**Finding the biaxial strain in the (001) plane at which Ba2SrTi3O9 (Cmmm) reaches a target volume per atom**

This search varies the biaxial strain in the (001) plane for Ba2SrTi3O9 (Cmmm) until its volume per atom comes within 0.03 Å³ of 13.17 Å³. Each run uses SevenNet-l3i5 in SevenNet 0.13.0. Runs are possible only at -2, -1, 0, +1 and +2 %.

A run at 0 % opens the search with 12.85 Å³. The value so far is too low. Since stretching a crystal usually gives it more volume, the next run uses +1 %. It gives 13.01 Å³. A linear estimate places the target at about +2.0 %. Since +2 % is the nearest available setting, the next run uses it and gives 13.18 Å³. At +2 %, with 13.18 Å³, the target of 13.17 Å³ is met. The search takes three runs.